This search runs through 14 crystals that contain antimony, one optB88-vdW calculation in SIESTA at a time, until a minimum direct gap of 0.57 eV, within 0.06 eV, turns up. The table below shows the volume per atom of every candidate, taken from earlier calculations.

```
candidate              volume per atom (Å³)
SbTeI (P2_1/c)                         38.7
TiRhSb (half-Heusler)                  19.5
Sb2Te3 (P-3m1)                         35.0
Al2InSb3 (P3m1)                        32.5
NaSrSb (half-Heusler)                  36.5
Al3BiSb2 (I-4m2)                       31.6
Li3Sb (P6_3/mmc)                       20.0
GeBiSbSe4 (Cm)                         27.7
TiIrSb (half-Heusler)                  19.8
Ti2AgSbO6 (R3)                         13.3
InBSbP (R3m)                           22.8
B7Sb3P4 (R3m)                          15.0
AlSb (zinc blende)                     30.6
TiCoSb (half-Heusler)                  17.2
```

Earlier results for crystals that contain antimony show that those with a larger volume per atom mostly have a smaller minimum direct gap. This trend guides the choice of candidates.

For TiCoSb, the first candidate, the calculation returns 1.72 eV.

That is too high, so we pick a crystal with a larger volume per atom: Al3BiSb2, with 31.6 Å³. It gives 0.62 eV.

This crystal fits the target, and the search finishes after two runs.